Adjusting strain along [001] under uniaxial stress to reach a specified volume per atom in ZnSe (zinc blende)

For ZnSe (zinc blende), the strain along [001] under uniaxial stress is varied until the volume per atom comes to 21.58 Å³, within 0.01 Å³. The calculations use PET-OMAD-S+D3(BJ) in UPET. No settings other than -2.4, -1.6, -0.8 and 0 % can be run.

The search begins at 0 %, which gives 21.66 Å³.

Because stretching a crystal usually gives it more volume, a value that is too high calls for a move toward −0.8 %. That run gives 21.62 Å³.

A straight line through the last two runs reaches the target at about −1.60 %. The nearest available setting is −1.6 %, which gives 21.58 Å³.

This matches the target within tolerance. Three runs in total.